Here the goal is a maximum zone-centre phonon frequency without LO shift of 424.0 cm⁻¹, to within 20.0 cm⁻¹, among 12 crystals of space group P6_3mc. I did the calculations one by one with SevenNet-l3i5+D3(BJ) in SevenNet.

For each candidate, the volume per atom is known from earlier calculations and is shown below.

\begin{tabular}{lr}
\hline
candidate & volume per atom (Å³) \\
\hline
GaInTe2 & 32.512 \\
TiSiC2 & 11.686 \\
HfSiC2 & 13.266 \\
MgS & 22.319 \\
ZrSiC2 & 13.498 \\
ZnHgSe2 & 26.021 \\
GaInS2 & 23.992 \\
Ga2InSb3 & 30.544 \\
HgS & 26.058 \\
In2TeSe & 32.818 \\
ZnS & 19.509 \\
GaInSe2 & 26.975 \\
\hline
\end{tabular}

Earlier results for crystals of space group P6_3mc suggest that the maximum zone-centre phonon frequency without LO shift is mostly lower when the volume per atom is larger. That guided my choice.

I began with ZnHgSe2. Its maximum zone-centre phonon frequency without LO shift comes out at 207.5 cm⁻¹. That is too low. The next candidate has a smaller volume per atom. It is MgS, at 22.319 Å³, and it gives 417.0 cm⁻¹. So this is the crystal I was looking for.